At which pressure does the band gap of Al3GaSb4 (P-43m) reach 0.60 eV, within 0.01 eV? I answer this with PBE calculations in VASP 6.6.1. The available settings are 0, 1.5, 3 and 6 GPa. I cannot run the calculation at any other value.

The run at 3 GPa comes first and gives 0.51 eV.

Since the result is too low and one point does not show the direction, I add a run at 0 GPa. It yields 0.40 eV.

A straight line through the last two runs reaches the target at about 5.5 GPa. The nearest available setting is 6 GPa, which gives 0.61 eV.

This meets the target: 6 GPa gives 0.61 eV. I needed three runs.